**Screening of crystals that contain oxygen for density**

The objective is to find, among 12 crystals that contain oxygen, a crystal whose density is 8.59 g/cm³ within 0.10 g/cm³. Each candidate is calculated separately with SevenNet-l3i5 in SevenNet 0.13.0.

The mean atomic masses of the candidates are known beforehand and are tabulated below.

```
candidate            mean atomic mass (u)
HfTiNb2O8 (Cm)                      45.01
Ru2Bi2O7 (Fd-3m)                    66.55
GdOF (R-3m)                         64.08
Ta3CrO8 (Immm)                      60.24
Al4TeSeO4 (Cmmm)                    37.85
Gd4LuSc3O12 (P-1)                   56.54
SrZrTi2O6 (P4/mmm)                  37.06
Sr3ZnFe2O6 (P4/mmm)                 44.66
Li2Nb2PbO7 (I4/mmm)                 43.24
NbSb2PO10 (Pm)                      37.67
Ti3SnO8 (Cmmm)                      32.53
Cu8SeSO2 (F-43m)                    54.28
```

Previous results for crystals that contain oxygen suggest that a higher mean atomic mass is mostly accompanied by a higher density. The next candidate is chosen on this basis.

The first candidate is GdOF, whose density comes out as 7.52 g/cm³. The result lies below the target, so Ru2Bi2O7 is taken next because of its higher mean atomic mass of 66.55 u. It gives 8.65 g/cm³. This crystal meets the target of 8.59 g/cm³ within the tolerance and is the one sought.